### Screening crystals that contain lanthanum for a given band gap

The aim is to find, among 10 crystals that contain lanthanum, one with a band gap of 2.8 eV, within 0.1 eV. Candidates are calculated one after the other with SCAN in VASP 6.6.1. The structures used here come from a prior relaxation with PBEsol.

The following table gives the mean atomic mass of each candidate, known before the search.

```
candidate,mean atomic mass (u)
LaScIn2O6 (P-3m1),51.0
LaAl2BiO6 (I-42m),49.8
LaZn2 (cubic Laves),89.9
LaPd2Si (R-3m),95.0
LaAl2FeO6 (I-42m),34.5
LaNbSi2O8 (I-4m2),34.7
LaAlO3 (Imma),42.8
LaRu2Ge2 (I4/mmm),97.3
NaLaSn2O6 (I-42m),49.5
La2PtO4 (I4/mmm),76.7
```

Among crystals that contain lanthanum, a higher mean atomic mass has mostly gone with a smaller band gap in earlier results. The search uses this as a guide. The first candidate is LaRu2Ge2. Its band gap comes out as 0.0 eV. Too low. A crystal with a lower mean atomic mass is chosen, LaAl2BiO6 (49.8 u), and gives 2.8 eV. This matches 2.8 eV within the tolerance. The search ends here.